# Thickness of a film with (11-20) faces needed for a target work function of NbN (WC type)

For NbN (WC type), the work function depends on the thickness of a film with (11-20) faces. Runs with PBEsol in VASP find the thickness of a film with (11-20) faces that gives 4.07 eV, within 0.01 eV. Runs are possible only at 4.4, 5.9, 7.3 and 8.8 Å.

The search starts at 4.4 Å. The result is 3.88 eV.

The value from the first run is too low. That run used an extreme setting, so only one direction is left. We take 5.9 Å next. The result is 4.07 eV. The target 4.07 eV is met within the tolerance. The search ends here.